Sought is the strain along [100] under uniaxial stress that brings the band gap of K2S2ClO4F (Pm) to 1.90 eV, to within 0.01 eV, as calculated with r2SCAN in VASP. All structures come from an earlier relaxation with PBEsol, a different method. Runs can be done only at -3, -2, -1 and 0 %.

At 0 %, the first run gives 2.04 eV.

At the outermost setting the value was already too high. The remaining settings therefore all lie on one side, and -1 % comes next, giving 1.99 eV.

By a linear estimate from the last two runs, the target lies near -2.8 %. The closest setting available, -3 %, gives 1.90 eV.

This is within the tolerance, so the search ends here.